This protocol describes a search for the pressure at which the band gap of MgSe (rock salt) equals 1.82 eV within 0.01 eV. All runs use PBEsol in the unnamed code. The runs can only be carried out at the following settings: -2, -1, 0, 0.9, 2.1, 4.5, 9, 15, 22.5 and 30 GPa.

At 9 GPa, the first calculation gives 1.95 eV. The value is above the target. A single run does not show the direction, so we try 30 GPa next and obtain 2.18 eV. A straight line through the two latest points gives about -2.87 GPa. We run the nearest available setting, -2 GPa, and get 1.72 eV. Drawing a straight line through the last two results, we expect the target near 4.96 GPa. The closest setting we can use is 4.5 GPa. It gives 1.87 eV. A straight line through the last two runs reaches the target at about 2.33 GPa. The nearest available setting is 2.1 GPa, which gives 1.82 eV. That is close enough to the target, and no further run is needed.